# Searching among crystals that contain boron for a given minimum direct gap

The task is to find which of 10 crystals that contain boron has a minimum direct gap of 1.7 eV, within 0.1 eV. The minimum direct gap is calculated with PBEsol+D3(BJ) in GPAW, one candidate at a time. All crystal structures were first relaxed with a different method, namely r2SCAN, and then used in these calculations.

The following table lists the known mean atomic mass of every candidate.

```json
[
  {"candidate": "GaBAsP (R3m)", "mean atomic mass (u)": 47},
  {"candidate": "AgGeBO4 (I-4)", "mean atomic mass (u)": 36},
  {"candidate": "NaMgBO3 (C2/c)", "mean atomic mass (u)": 18},
  {"candidate": "AlBN2 (P3m1)", "mean atomic mass (u)": 16},
  {"candidate": "BaGaBO4 (Pnma)", "mean atomic mass (u)": 40},
  {"candidate": "Al2BAsP2 (I-4m2)", "mean atomic mass (u)": 34},
  {"candidate": "B3AsP2 (Imm2)", "mean atomic mass (u)": 28},
  {"candidate": "Ga2BAsP2 (I-4m2)", "mean atomic mass (u)": 48},
  {"candidate": "AlGa3B2N6 (Cm)", "mean atomic mass (u)": 28},
  {"candidate": "B3Sb2As (Imm2)", "mean atomic mass (u)": 58}
]
```

Earlier results for crystals that contain boron show that those with a higher mean atomic mass mostly have a smaller minimum direct gap. This guides the choice of the next candidate.

The first candidate is Al2BAsP2, whose minimum direct gap comes out as 0.8 eV.

Too low. Following the rule of thumb, we choose B3AsP2, whose mean atomic mass of 28 u is lower, and find 1.7 eV.

With this, the crystal that matches the target of 1.7 eV has been found.